### Search over biaxial strain in the (0001) plane for a target volume per atom in TeO3 (R-3c)

This entry records the search for the biaxial strain in the (0001) plane at which the volume per atom of TeO3 (R-3c) reaches 11.214 Å³, within 0.040 Å³. Each run is a PBEsol calculation performed in VASP. Calculations are available only at the following settings: -4.5, -3, -1.5 and 0 %.

The first run, at 0 %, gives 11.687 Å³. So far the result is too high. It is known that stretching a crystal usually gives it more volume. The search therefore moves to −1.5 %, which yields 11.449 Å³. The straight line defined by the last two runs meets the target at approximately −3.0 %. The next run is therefore made at −3 %, the nearest available setting, giving 11.211 Å³. This lies within the tolerance around the target of 11.214 Å³, and the search ends after three runs.